The target is a density of 5.58 g/cm³, within 0.20 g/cm³, among 12 crystals that contain yttrium. The density is obtained for one candidate at a time from PBE calculations in VASP. The following table gives the mean atomic mass of every candidate, which is known in advance.

| candidate | structure | mean atomic mass (u) |
|---|---|---|
| LiY3 | P6/mmm | 68.41 |
| Y5AlN6 | P4/mmm | 46.30 |
| Y2As | antifluorite | 84.24 |
| Y3Ir | Pnma | 114.73 |
| Nd2Y2Cl | Cmmm | 100.35 |
| YV | CsCl type | 69.92 |
| Y2Be2Pb | I4/mmm | 80.61 |
| Y2TlRe | R-3m | 142.10 |
| Tb3YPb | P4mm | 154.58 |
| YTiGeAs3 | Cmmm | 72.36 |
| YAl2N3 | P4/mmm | 30.82 |
| Y2RhC3 | P6_3/mmc | 52.79 |

The choice is guided by earlier results for crystals that contain yttrium, in which those with a higher mean atomic mass mostly also have a higher density.

Starting with Y2TlRe, the calculation gives a density of 9.39 g/cm³. The result lies above the target. Moving to a lower mean atomic mass, the next candidate is Y2RhC3, at 52.79 u, and it gives 6.11 g/cm³. A straight line through the last two results puts the target at a mean atomic mass of about 38.36 u. YAl2N3 comes nearest among those left, at 30.82 u. It gives 4.17 g/cm³. A straight line through the last two results puts the target at a mean atomic mass of about 46.79 u. Of the remaining candidates, Y5AlN6 comes nearest (46.30 u), and it gives 5.50 g/cm³. The search is complete, since this crystal meets the target, 5.58 g/cm³.